Selection from crystals of space group P3m1 by bulk modulus

Among 9 crystals of space group P3m1, a crystal with a bulk modulus of 53.45 GPa within 1.00 GPa is sought. The candidates are calculated one after another with PET-OMat-S+D3(BJ) in UPET.

The following table lists the candidates together with their volume per atom, taken from earlier calculations.

| candidate | volume per atom (Å³) |
|---|---|
| Al3GaIn4Se6S2 | 25.811 |
| Al3Ga5Se8 | 24.476 |
| Zn2Hg2TeSe2S | 26.312 |
| MgZnO2 | 12.009 |
| CdPbI4 | 38.364 |
| Ga4Te3S | 27.790 |
| Cd2HgS3 | 25.439 |
| MgMnTe2 | 31.797 |
| GaIn5As5P | 27.149 |

Among crystals of space group P3m1, a larger volume per atom has been found in earlier results to go mostly with a lower bulk modulus, and the selection was guided accordingly. A value of 125.53 GPa is found for the first candidate, MgZnO2. The value is too high, and GaIn5As5P, having a larger volume per atom of 27.149 Å³, is therefore examined. It gives 56.45 GPa. A linear estimate from the two most recent results suggests a volume per atom of roughly 27.806 Å³. The closest candidate left is Ga4Te3S, at 27.790 Å³, which yields 25.04 GPa. After three runs, the search was concluded without a match. A volume per atom between 27.149 Å³ and 27.790 Å³ is indicated for the sought crystal by the guiding rule and the data collected, but no untried candidate lies within that range. The nearest result was that of GaIn5As5P, 56.45 GPa.